# Finding the biaxial strain in the (001) plane that gives TaNbO5 (Pm) a chosen volume per atom

The question is at which biaxial strain in the (001) plane the volume per atom of TaNbO5 (Pm) reaches 13.397 Å³, within 0.040 Å³. Calculations with PBEsol in VASP 6.6.1 answer it. Each run must use one of the settings -2, -1, 0, +1 and +2 %.

At 0 % the result is 13.771 Å³. The result up to now is too high. The relevant fact is that stretching a crystal usually gives it more volume. This points toward −1 %. At −1 % the value is 13.585 Å³.

Drawing a straight line through the last two results gives about −2.0 %. The closest setting available is −2 %. It yields 13.388 Å³. This value counts as a match for the target of 13.397 Å³. The search ends here.